Biaxial strain in the (0001) plane as a means to set the in-plane stress of Ta2NbN3 (P-6)

The aim here is to find the biaxial strain in the (0001) plane that gives Ta2NbN3 (P-6) an in-plane stress of −9.4 GPa, within 1.0 GPa. All runs use PET-OMat-S, in UPET. Values can be obtained at -1.5, -0.75, +0.75 and +1.5 %, but not in between.

The first run, at +1.5 %, gives 9.0 GPa. So far the value is too high. It is known that more stretching needs more tensile stress. The search therefore moves to +0.75 %, which gives 4.6 GPa.

A straight line through the last two points crosses the target at about −1.64 %. The run at −1.5 %, the nearest setting, gives −10.0 GPa. This is within the tolerance. The search ends here.

The table below lists all runs in the order in which they were made.

```
strain (%)  in-plane stress (GPa)
1.5                           9.0
0.75                          4.6
−1.5                        −10.0
```